Starting from 9 crystals that contain nitrogen, candidates were calculated one by one with vdW-DF-C09 in SIESTA 5.4.2 to find one with a minimum direct gap of 4.491 eV, within 0.200 eV. The table below lists the mean nearest-neighbour distance of the candidates, taken from earlier calculations.

\begin{tabular}{lr}
\hline
candidate & mean nearest-neighbour distance (Å) \\
\hline
Ta3NbN4O4 (Cm) & 1.9415 \\
TiBrN (Pmmn) & 2.1936 \\
GaN (zinc blende) & 1.9592 \\
InAlN2 (P3m1) & 1.9666 \\
AlB3PN3 (Cm) & 1.5635 \\
CdGeN2 (I-42d) & 1.9806 \\
NaCNO (R3m) & 1.5200 \\
Si3N4 (P31c) & 1.7432 \\
AlGa5N6 (Cm) & 1.9395 \\
\hline
\end{tabular}

The choice of the next candidate was guided by earlier results for crystals that contain nitrogen: in these, a larger mean nearest-neighbour distance was mostly found together with a smaller minimum direct gap.

The search started from CdGeN2, which gave 0.704 eV. This was too low, so a crystal with a smaller mean nearest-neighbour distance came next: AlB3PN3, with a mean nearest-neighbour distance of 1.5635 Å. It gave 1.350 eV. Since the value was too low, NaCNO was calculated next, as its mean nearest-neighbour distance of 1.5200 Å was smaller. The result was 4.611 eV. This crystal met the target of 4.491 eV and was therefore the one sought.